The question addressed here is at which pressure the band gap of Cs2CuBiCl6 (Fm-3m) comes to 2.31 eV, allowing a deviation of 0.01 eV. Calculations with GLLB-SC, run in GPAW, are used to answer it. The geometries come from an earlier relaxation with PBEsol and were kept as they were for the present calculations. Runs can be carried out at 0, 2, 4 and 8 GPa and at no other settings.

Starting at 0 GPa, the value obtained is 2.40 eV. The search began at one end of the settings, where the result turned out too high. Only one direction was left open after that, and the following run, at 2 GPa, gave 2.32 eV. As this lies within the tolerance of the target, the search ended at this point.